Which of 11 crystals that contain indium has an effective hole mass of 0.679 mₑ, within 0.070 mₑ? We calculate the effective hole mass of one candidate at a time with RPBE in SIESTA. We take the structures as relaxed with PBE and do not relax them again. Each candidate's minimum direct gap comes from earlier calculations and appears in the table below.

| candidate | minimum direct gap (eV) |
|---|---|
| Ga2In3As2P3 (Imm2) | 0.387 |
| Al2GaInO6 (R3) | 3.164 |
| Al2In4As3P3 (P3m1) | 0.622 |
| Y9Sc2InN12 (C2/m) | 1.095 |
| Sc3InN4 (P-6m2) | 1.290 |
| Na2In2S3 (C2/m) | 1.543 |
| In5AsP4 (Imm2) | 0.468 |
| Al2GaIn3N6 (P3m1) | 0.527 |
| Al2Ga2InSb5 (Cm) | 0.355 |
| Al3InN4 (P3m1) | 1.499 |
| ScInO3 (C2/m) | 2.900 |

In earlier results for crystals that contain indium, candidates whose minimum direct gap is larger mostly have an effective hole mass that is larger. This guides which one the search tries.

First up is ScInO3, yielding 2.774 mₑ. To bring the value down, we try Al2GaIn3N6, with a minimum direct gap of 0.527 eV, which is smaller. It returns 0.410 mₑ. The last two results, joined by a straight line, suggest a minimum direct gap of about 0.797 eV. Among those left, Al2In4As3P3 (0.622 eV) fits best. Its result is 0.157 mₑ. Against expectation, Al2In4As3P3 takes the result further from the target. The minimum direct gap clearly does not settle everything, and the search goes on. To raise the value, we try Sc3InN4, with a minimum direct gap of 1.290 eV, which is larger. It returns 0.297 mₑ. Too low. We turn to Na2In2S3, whose minimum direct gap is larger at 1.543 eV, and obtain 0.664 mₑ. The result meets the target of 0.679 mₑ, so this crystal is the answer.